# Dependence of the Fermi velocity of MoB2 (P6/mmm) on pressure

Calculations with LDA in CP2K 2026.2 are used to find the pressure at which the Fermi velocity of MoB2 (P6/mmm) is 6.957 ×10⁵ m/s, within 0.020 ×10⁵ m/s. Within the present scheme, calculations are possible exclusively at 0, 5, 10, 15 and 20 GPa.

At 0 GPa, the first calculation yields 6.783 ×10⁵ m/s. The search began at an extreme of the available settings. The value obtained there was too low, which leaves only settings on one side. Of these, 5 GPa is taken next and gives 6.895 ×10⁵ m/s. The straight line through the two most recent results meets the target at roughly 7.8 GPa. At 10 GPa, the nearest setting that can be used, the calculation gives 7.000 ×10⁵ m/s. Neither 5 GPa nor 10 GPa gives a result within the tolerance, although they are neighbouring settings and the target, 6.957 ×10⁵ m/s, lies between their results. The closest result is 7.000 ×10⁵ m/s, for 10 GPa. A linear estimate places the target at about 8.0 GPa.